Search among crystals that contain aluminium for a set minimum direct gap

The aim is to find, among 10 crystals that contain aluminium, one with a minimum direct gap of 0.59 eV to within 0.10 eV. Each candidate is calculated in turn with r2SCAN in VASP. Before these calculations, all structures were relaxed with a different method, PBEsol. The following table gives the known mean atomic mass for all candidates.

| candidate | structure | mean atomic mass (u) |
|---|---|---|
| Al4RuOs | C2/m | 67 |
| AlGa3Sb4 | R3m | 90 |
| AlGa3As2P2 | P-4m2 | 56 |
| YScAlN3 | Imm2 | 34 |
| Ta3Al3N8 | Pm | 53 |
| Al2GaInO6 | Cm | 33 |
| AlGa4P5 | R3m | 46 |
| La2LuAlO6 | Pm | 58 |
| ScAlIn2O6 | R3 | 40 |
| MgAlGaO4 | Imma | 26 |

For crystals that contain aluminium, earlier results link a higher mean atomic mass to a smaller minimum direct gap in most cases. Candidates are picked with this in mind. Starting with YScAlN3, we obtain 1.54 eV. To bring the value down, the next candidate has a higher mean atomic mass. This is AlGa4P5 at 46 u, giving 2.20 eV. With AlGa4P5, the result moved away from the target despite its mean atomic mass. The mean atomic mass is therefore not all that counts, and we continue. Since the value is above the target, we turn to Al4RuOs, with a higher mean atomic mass of 67 u. It returns 0.59 eV. With this, the crystal that was looked for is found.